### Which of the crystals that contain zinc had the formation energy we wanted

Here the task was to find, among 10 crystals that contain zinc, a crystal with a formation energy of -0.88 eV/atom (tolerance 0.08 eV/atom). We worked through them one by one with PBE calculations in Quantum ESPRESSO.

From earlier calculations we already had the mean nearest-neighbour distance of each candidate, listed below.

```
candidate,structure,mean nearest-neighbour distance (Å)
Mg3ZnO4,P4/mmm,2.126
Ba2ZnBiAs,Ima2,2.970
Li6ZnCl8,Fm-3m,2.535
MgZnHgTe3,P3m1,2.766
MgZn4O5,R3m,1.996
V2ZnP4O14,P-1,1.602
ZnAl,Cm,2.801
Zn2Au3,R-3m,2.757
SrCaZn5Ni5,Cmm2,2.577
ZnCdO2,P-4m2,2.066
```

Among crystals that contain zinc, earlier results showed a larger mean nearest-neighbour distance mostly going with a higher formation energy, and that guided which candidate we picked.

The first candidate was Li6ZnCl8, and its formation energy came out as -1.71 eV/atom.

It was too low, so we went for a crystal with a larger mean nearest-neighbour distance. That was Ba2ZnBiAs, at 2.970 Å, and it came out at -0.85 eV/atom.

That matched -0.88 eV/atom, which made this the crystal we had been after.